### Crystals that contain sulfur and their densities: finding a match

The question is which of 14 crystals that contain sulfur has a density of 7.40 g/cm³, within 0.10 g/cm³. We calculate the density with PBEsol in VASP, one candidate at a time.

The mean atomic mass of every candidate is known in advance, so here it is.

```
candidate	structure	mean atomic mass (u)
Mg3CdSe2S2	Cmm2	50.9
Mg2BeCd2HgS6	Pm	56.3
AlAgTeS	C2	73.6
Ag5BiS4	Cmc2_1	87.7
Cd6Te4SeS	Cm	108.0
BaVSO2	Pmm2	50.5
Sn2Pb3Se4S	R3m	120.7
GeBi2S4	I-4m2	88.4
ZrSeS	Imma	67.4
Sr2SeSO2	Cc	53.0
Cs2CoS2	Ibam	77.8
FeCuS2O8	C2/m	26.0
ZrPtTe2S2	Cm	100.9
PbS2	rutile	90.4
```

For crystals that contain sulfur, the mean atomic mass and the density have mostly risen together in earlier results: a higher mean atomic mass, a higher density. That tells us where to look next.

So we try Mg3CdSe2S2 first, and the density is 3.41 g/cm³. We're under the target, so the next candidate should have a higher mean atomic mass. Sn2Pb3Se4S has 120.7 u, and it comes out at 7.44 g/cm³. This is close enough to the target of 7.40 g/cm³, so the search can stop with this crystal.